The aim is to establish, by SevenNet-l3i5 calculations in SevenNet 0.13.0, the share of Pd replaced by Ni at which the density of Pd4Pt2Si3 (Amm2) equals 11.317 g/cm³ to within 0.060 g/cm³. Only the settings 0, 25, 75 and 100 % are available for calculation.

Starting at 25 %, the value obtained is 11.152 g/cm³. Too low, and the direction is not yet known, so a second point was taken at 75 %, giving 10.460 g/cm³.

Wrong direction: the next run was therefore at 0 %, on the opposite side, and gives 11.337 g/cm³. The result is within tolerance of the target of 11.317 g/cm³, and the search closes here. For exactly 11.317 g/cm³, interpolation between the runs gives a setting of about 2.7 %.

The following table summarises every run, in the sequence in which each was made.

| share replaced (%) | density (g/cm³) |
|---|---|
| 25 | 11.152 |
| 75 | 10.460 |
| 0 | 11.337 |